**Step by step: matching a target surface energy among films with (11-20) faces**

Here we search among 10 films with (11-20) faces for a surface energy of 1.03 J/m². A result within 0.04 J/m² counts as a match. We calculate the candidates one after another with PET-OMat-S+D3(BJ) in UPET. The table below lists the mean nearest-neighbour distance of each candidate, known from earlier calculations.

```json
[
  {"candidate": "GaInN2(11-20)", "crystal structure": "R3m", "film": "8.5 Å", "mean nearest-neighbour distance (Å)": 1.969},
  {"candidate": "TiSiC2(11-20)", "crystal structure": "P6_3mc", "film": "4.9 Å", "mean nearest-neighbour distance (Å)": 1.872},
  {"candidate": "Ga2AsP(11-20)", "crystal structure": "R3m", "film": "6.0 Å", "mean nearest-neighbour distance (Å)": 2.378},
  {"candidate": "InAlSb2(11-20)", "crystal structure": "R3m", "film": "9.0 Å", "mean nearest-neighbour distance (Å)": 2.711},
  {"candidate": "MgZn3O4(11-20)", "crystal structure": "P3m1", "film": "6.5 Å", "mean nearest-neighbour distance (Å)": 1.923},
  {"candidate": "ZnCd3Te2Se2(11-20)", "crystal structure": "P3m1", "film": "4.4 Å", "mean nearest-neighbour distance (Å)": 2.598},
  {"candidate": "ZnHgO2(11-20)", "crystal structure": "P3m1", "film": "10.0 Å", "mean nearest-neighbour distance (Å)": 1.993},
  {"candidate": "Al2Ga2InSb5(11-20)", "crystal structure": "R3m", "film": "4.4 Å", "mean nearest-neighbour distance (Å)": 2.656},
  {"candidate": "Hf2P2S(11-20)", "crystal structure": "P-3m1", "film": "7.5 Å", "mean nearest-neighbour distance (Å)": 2.425},
  {"candidate": "CaBe2As2(11-20)", "crystal structure": "P-3m1", "film": "5.7 Å", "mean nearest-neighbour distance (Å)": 2.355}
]
```

Earlier calculations on films with (11-20) faces show a trend that guides our choice: crystals of this kind with a larger mean nearest-neighbour distance mostly have a lower surface energy. First we take TiSiC2(11-20), for which the surface energy is 2.35 J/m². To bring the value down, a crystal with a larger mean nearest-neighbour distance is needed. ZnCd3Te2Se2(11-20), with a mean nearest-neighbour distance of 2.598 Å, gives 0.29 J/m². Joining the last two results with a straight line points to a mean nearest-neighbour distance near 2.337 Å. We choose CaBe2As2(11-20), whose mean nearest-neighbour distance of 2.355 Å is closest, and get 1.01 J/m². This lies close enough to 1.03 J/m², so the search ends with this crystal after three runs.